Our goal is a formation energy of -1.688 eV/atom, within 0.070 eV/atom, among 10 crystals of space group C2/c that contain nitrogen. We compute the formation energy of one candidate after another with PBEsol in Quantum ESPRESSO 7.5.

Earlier calculations give the volume per atom of each candidate:

<table>
<tr><th>candidate</th><th>volume per atom (Å³)</th></tr>
<tr><td>Ti3CN2</td><td>9.48</td></tr>
<tr><td>CsReN2F2</td><td>18.62</td></tr>
<tr><td>Y2InN3</td><td>13.76</td></tr>
<tr><td>SrTe2C2N2</td><td>22.95</td></tr>
<tr><td>YSc2N3</td><td>12.23</td></tr>
<tr><td>SrC2S2N2</td><td>18.50</td></tr>
<tr><td>Sc2Al2InN5</td><td>10.38</td></tr>
<tr><td>SrSe2C2N2</td><td>20.01</td></tr>
<tr><td>Hf2N2O</td><td>12.24</td></tr>
<tr><td>RbReN2F2</td><td>16.76</td></tr>
</table>

Earlier results for crystals of space group C2/c that contain nitrogen show that those with a larger volume per atom mostly have a higher formation energy. We use this to guide the choice. We start with SrSe2C2N2, whose formation energy comes out at -0.298 eV/atom. That is too high, so we turn to a crystal with a smaller volume per atom: Sc2Al2InN5, with 10.38 Å³. It gives -1.259 eV/atom. The value is too high. Next comes Ti3CN2, whose volume per atom of 9.48 Å³ is smaller, and it gives -1.649 eV/atom. The result lies within the tolerance of the target, which makes this the crystal we seek.